Finding the biaxial strain in the (0001) plane at which In2AuSn2Sb (R3m) reaches a target density

At which biaxial strain in the (0001) plane does the density of In2AuSn2Sb (R3m) reach 7.818 g/cm³, within 0.010 g/cm³? This question is answered by calculations with PET-MAD-S 1.6 in UPET 0.3.1. The setup permits calculations at -1.2, 0, +1.2 and +2.4 %, and no other values can be chosen.

A first calculation is made at 0 %. The result is 7.918 g/cm³.

Because the current value is too high and stretching a crystal usually lowers its density, the setting is moved accordingly. The run at +2.4 % gives 7.728 g/cm³.

From the last two runs, a linear estimate gives about +1.3 %. The next run is made at +1.2 %, the setting closest to it, with the result 7.822 g/cm³.

With this value the target of 7.818 g/cm³ is met within the tolerance, and the search is finished.